Here 11 crystals of space group C2 are searched for a minimum direct gap of 1.30 eV, within 0.08 eV, with one candidate at a time calculated by PBEsol in VASP 6.6.1. Earlier calculations provide the volume per atom for every candidate, as collected in the following table.

| candidate | volume per atom (Å³) |
|---|---|
| HfW2O6 | 13.75 |
| V2AgBiO7 | 14.84 |
| SnC3O8 | 9.44 |
| Zn2Cd2Te3Se | 29.37 |
| AlInCdTe2S2 | 28.54 |
| ScGaSi2O7 | 10.88 |
| HfTiO4 | 12.60 |
| Al3Ga2As5 | 22.84 |
| Sn2Se3S | 29.56 |
| Sc6GaInN8 | 11.18 |
| AuSbP2O7 | 13.47 |

Among crystals of space group C2, a larger volume per atom has mostly gone with a smaller minimum direct gap in earlier results, and this guides the search. The first candidate is V2AgBiO7, and its minimum direct gap comes out as 1.72 eV. With the result above the target, AlInCdTe2S2 is chosen for its larger volume per atom of 28.54 Å³. It gives 1.10 eV. On a straight line through the two latest results, the target lies near a volume per atom of 24.12 Å³. Among the remaining candidates, Al3Ga2As5 (22.84 Å³) is closest and yields 1.31 eV. Since this is within the tolerance of the target value, this crystal is the one that was looked for, found after three runs.